**Screening crystals that contain gallium for a given Young's modulus**

Among 10 crystals that contain gallium, we look for one with a Young's modulus of 85.3 GPa, within 1.0 GPa. Each candidate is calculated in turn with GFN1-xTB in tblite 0.8.0. Previous calculations supply the following values of mean nearest-neighbour distance:

| candidate | structure | mean nearest-neighbour distance (Å) |
|---|---|---|
| YAl2Ga5O12 | R3 | 1.91 |
| Al6GaAs6N | Cm | 2.29 |
| AlGaInP3 | Cc | 2.41 |
| AlGa4As5 | R3m | 2.47 |
| GaAlAs2 | I-42d | 2.44 |
| GaInAs2 | P-4m2 | 2.52 |
| GaAs | R-3m | 2.50 |
| MgGa4CdO8 | R3m | 1.97 |
| Al2Ga2SbAs3 | Pm | 2.45 |
| AlGa2As2P | C2 | 2.42 |

Among crystals that contain gallium, a larger mean nearest-neighbour distance has mostly gone with a lower Young's modulus in earlier results, and the search uses this.

For GaAlAs2, calculated first, the result is 75.3 GPa. The last value is too low. A smaller mean nearest-neighbour distance points to Al6GaAs6N, at 2.29 Å, which gives 77.0 GPa. Since the value falls short of the target, MgGa4CdO8 follows, with a smaller mean nearest-neighbour distance of 1.97 Å. It yields 89.2 GPa. No crystal meeting the condition was found in three runs. Taken together with the guiding rule, the results narrow the wanted mean nearest-neighbour distance to the interval between 1.97 Å and 2.29 Å. The untried candidates all lie outside it, so the search ends. The closest value obtained was 89.2 GPa, for MgGa4CdO8.